Among 11 crystals of space group I4_1/amd, I look for one with a Debye temperature of 684.35 K, within 20.00 K, calculating one candidate at a time with PET-OMAD-S in UPET.

Here is the volume per atom for each candidate, as known from earlier calculations.

| candidate | volume per atom (Å³) |
|---|---|
| SnSiO4 | 10.7 |
| YScN2 | 12.8 |
| InPO4 | 11.1 |
| YVS4 | 23.4 |
| BaCu2O2 | 16.1 |
| MoB | 10.2 |
| SrCu2O2 | 14.2 |
| SrSi2 | 22.0 |
| YAsO4 | 13.2 |
| YPO4 | 11.9 |
| ZrCO4 | 9.3 |

For crystals of space group I4_1/amd, earlier results show the Debye temperature mostly falling as the volume per atom rises. I use this to pick the next candidate.

My first calculation is for ZrCO4 and gives 763.34 K. Too high, so I move to a larger volume per atom. SnSiO4 has 10.7 Å³ and comes out at 615.80 K. From the last two results, a straight line gives about 10.0 Å³ for the volume per atom. I take MoB (10.2 Å³), the nearest candidate left, and get 683.60 K. This meets the target 684.35 K within the tolerance, and the search ends with this crystal.